Goal for TaAl (P4/mmm): find the strain along [001] under uniaxial stress at which its mean nearest-neighbour distance reaches 2.816 Å, within 0.001 Å. We calculate this with PET-OMat-S in UPET. The available settings are limited to -1, 0, +1 and +2 %, and the answer must be sought among these.

At 0 % the first run comes out at 2.824 Å. Above target. A second run at +2 % should show the direction. It gives 2.808 Å.

A straight line through the last two runs hits the target at about +1.0 %. The nearest available setting is +1 %, which gives 2.816 Å. Close enough to 2.816 Å, so we're done.